The aim here is to find the share of In replaced by Al that gives GaInN2 (R-3m) a mean nearest-neighbour distance of 2.2213 Å within 0.0070 Å. All calculations were done with PBE in VASP 6.6.1. Only 0, 25, 75 and 100 % can be used as settings.

The first run, at 25 %, gives 2.1810 Å. This is below the target, and a single run does not show which way to go, so I made a second run at 75 %. It gives 2.1055 Å. That moved the result away from the target, so the next run was on the other side, at 0 %. It yields 2.2169 Å. This is within the tolerance of the target, so I stopped the search here.